# Screening crystals of space group Cm that contain nitrogen by shear modulus

Which of 14 crystals of space group Cm that contain nitrogen has a shear modulus of 83.57 GPa, within 5.00 GPa? To find out, I calculated the shear modulus of the candidates one at a time with PET-MAD-S 1.6 in UPET 0.3.1. For each candidate, the formation energy has been calculated previously and is given in the following table.

<table>
<tr><th>candidate</th><th>formation energy (eV/atom)</th></tr>
<tr><td>AlGa4P4N</td><td>−0.517</td></tr>
<tr><td>NaLiSi4N6</td><td>−1.279</td></tr>
<tr><td>HfTi5C3N3</td><td>−1.557</td></tr>
<tr><td>Ti2VMoN4</td><td>−1.388</td></tr>
<tr><td>AlGa3PN3</td><td>−0.599</td></tr>
<tr><td>In4SbP2N</td><td>−0.150</td></tr>
<tr><td>TaNb3N5</td><td>−1.269</td></tr>
<tr><td>Ga5AsN4</td><td>−0.441</td></tr>
<tr><td>Al2Ga3InAs4N2</td><td>−0.464</td></tr>
<tr><td>Ta2Nb2CN3</td><td>−1.078</td></tr>
<tr><td>Sc6AlInN8</td><td>−1.801</td></tr>
<tr><td>HfTa2Nb4N7</td><td>−1.282</td></tr>
<tr><td>WMo2N3</td><td>−0.446</td></tr>
<tr><td>Zr5HfCN5</td><td>−1.857</td></tr>
</table>

Earlier results for crystals of space group Cm that contain nitrogen show that those with a higher formation energy mostly have a lower shear modulus. I used this to guide the choice of candidates. The search began with Ta2Nb2CN3, which gave 130.58 GPa. This value is too high. A higher formation energy was called for, so I chose AlGa4P4N, at −0.517 eV/atom, which gave 57.89 GPa. Joining the last two results by a straight line suggests a formation energy of about −0.715 eV/atom. I took AlGa3PN3 (−0.599 eV/atom), the nearest of those left, and obtained 84.59 GPa. This is the crystal sought. The search took three runs in total.